To see at which share of Sb replaced by As AlGa2Sb3 (Cm) attains a mean nearest-neighbour distance of 2.54 Å, within 0.01 Å, we run a sequence of calculations with PET-OMAD-S in UPET. The calculations are limited to a fixed set of settings, namely 0, 33.3, 66.7, 83.3 and 100 %, and no values in between are available.

A first run at 100 % yields 2.45 Å. The first run used a setting at one end of the available range, and its value came out too low. Only settings on one side remain, so the next run uses 66.7 %. It gives 2.48 Å. If we draw a straight line through the last two points, it meets the target near 0 %. We take 0 %, the closest setting we have, and obtain 2.65 Å. The straight line through the two most recent results crosses the target close to 43 %. So we run at 33.3 %, the nearest setting, and get 2.54 Å. That lies within the tolerance of the target, so the search ends here.